Calculations with PBE in the unnamed plane-wave code serve to establish the pressure at which FeCo9 (Amm2) attains a mean nearest-neighbour distance of 2.4608 Å, within 0.0010 Å. The available runs are restricted to the settings 0, 1.5, 3 and 6 GPa.

At 0 GPa, the first run yields 2.4819 Å.

As the current value is too high and pressure usually brings the atoms closer together, the search moves to 1.5 GPa. The result there is 2.4763 Å.

From the last two runs, a linear estimate puts the target at approximately 5.7 GPa. The next run is therefore at 6 GPa, the nearest setting available, and gives 2.4607 Å.

This meets the target within the tolerance, and the search is concluded.